We look for the biaxial strain in the (001) plane at which PbTe (rock salt) has a band gap of 0.671 eV. A deviation of up to 0.009 eV is accepted. The calculations use PBEsol in Quantum ESPRESSO 7.5. Calculations are available only at -2, -1, 0, +1 and +2 %.

The search starts at +1 %. The result is 0.650 eV.
The result is below the target. A single run gives no direction. So a second run follows at +2 %, and it gives 0.674 eV.
This is within the tolerance of the target. The search stops here.
If we interpolate between the runs, exactly 0.671 eV corresponds to about +1.88 %.